Among 9 crystals with the cubic perovskite structure, we look for a band gap of 3.494 eV. Anything within 0.300 eV will do. The band gap comes from TASK calculations in VASP, done for one candidate after another. A note on structures. These were relaxed with r2SCAN before the calculations here.

Below is the known mean atomic mass of each candidate.

```
candidate  mean atomic mass (u)
BaZrO3                     55.3
BaNbO3                     55.6
RbZnF3                     41.6
KZnF3                      32.3
TiPbSe3                    98.4
KTaO3                      53.6
BaSnO3                     60.8
ZnTlF3                     65.4
PbTiO3                     60.6
```

Among crystals with the cubic perovskite structure, a higher mean atomic mass mostly goes with a smaller band gap. This guides our choice.

First up: BaSnO3. We get a band gap of 2.255 eV. Since the value is too low, a crystal with a lower mean atomic mass is chosen next. This is KTaO3, with 53.6 u, and it gives 3.179 eV. To bring the value up, the next candidate has a lower mean atomic mass: RbZnF3 (41.6 u). The result is 6.256 eV. The search is over, and it found no match. Keep in mind what the rule told us. The wanted mean atomic mass lies between 41.6 u and 53.6 u. Every untried candidate falls outside this range. For reference, KTaO3 gave the closest result, 3.179 eV.